### Ge3PbSe4 (Pm): finding the biaxial strain in the (001) plane that gives the wanted band gap

The task is to find the biaxial strain in the (001) plane that brings the band gap of Ge3PbSe4 (Pm) to 0.358 eV, within 0.020 eV. Calculations with rev-vdW-DF2 in VASP 6.6.1 answer it. We restrict the search to -1.5, 0, +1.5 and +3 %, since the setup allows runs at these settings only.

The first result is 0.758 eV, at +1.5 %. We are above the target, but one result cannot show the direction. A second run at 0 % gives 0.630 eV. We keep the direction and extend the step to −1.5 %. The result is 0.348 eV. We meet the target of 0.358 eV at −1.5 %, with 0.348 eV. This takes three runs altogether.